Goal: a volume per atom of 21.5 Å³ (tolerance 0.1 Å³) for Si9Ge7 (Pm), by adjusting the biaxial strain in the (010) plane. Method: Tersoff in LAMMPS. Calculations can be carried out at -2.4, -1.2, 0, +1.2 and +2.4 % and at no other setting.

The first run, at 0 %, gave 21.1 Å³. So far the result is too low. It is known that stretching a crystal usually gives it more volume. On that basis I continued with +2.4 %, which gave 21.9 Å³.

A straight line through the last two runs reaches the target at about +1.2 %. The nearest available setting is +1.2 %, which gave 21.5 Å³. The result lies within the tolerance of the target, so no further runs are needed.